## Setting the mean nearest-neighbour distance of KInP2S7 (C2) by variation of pressure

For KInP2S7 (C2), the pressure is sought at which the mean nearest-neighbour distance equals 2.205 Å to within 0.001 Å. The mean nearest-neighbour distance is calculated with r2SCAN using the unnamed plane-wave code. Calculations could be carried out only at the following settings: 0, 0.5, 1 and 2 GPa.

The initial run at 0 GPa returned 2.208 Å. It is known that pressure usually brings the atoms closer together. As the present value is too high, the search moved to 1 GPa, which gave 2.201 Å. A straight line through the last two runs reaches the target at about 0.43 GPa. The nearest available setting, 0.5 GPa, gave 2.205 Å. The target is thus met within the tolerance, and the search concludes.